**Matching a wanted density within a set of crystals that contain nitrogen**

This brief records a search among 11 crystals that contain nitrogen for a density of 5.792 g/cm³ (tolerance 0.400 g/cm³). Each candidate is calculated in turn with VASP at the PBEsol level. The mean atomic mass of each candidate is already known and is listed below.

```
candidate         mean atomic mass (u)
WMoN2 (R3)                          77
ScGaN2 (Pmc2_1)                     36
Zr3CN (R-3)                         60
Zr2SiN4 (spinel)                    38
SiN (Pnnm)                          21
Zr5HfC3N3 (Cm)                      59
Ga5AsN4 (R3m)                       48
K10BrN3 (P-6m2)                     37
Ta2VN3 (P-6)                        76
TaNbN2 (Pmmn)                       75
Sc3GaN4 (P-6m2)                     33
```

In earlier results for crystals that contain nitrogen, the mean atomic mass and the density mostly rise together, so that a higher mean atomic mass tends to accompany a higher density. This informs the choice of candidate.

The first result, for K10BrN3, is 1.702 g/cm³. Being too low, the last result points to a higher mean atomic mass. Zr5HfC3N3, with 59 u, is calculated next and gives 8.077 g/cm³. The straight line through the two most recent results reaches the target near a mean atomic mass of 51 u. Ga5AsN4, with 48 u, is the closest candidate left. Its result is 6.025 g/cm³. This crystal therefore meets the requirement, and the search concludes after three runs.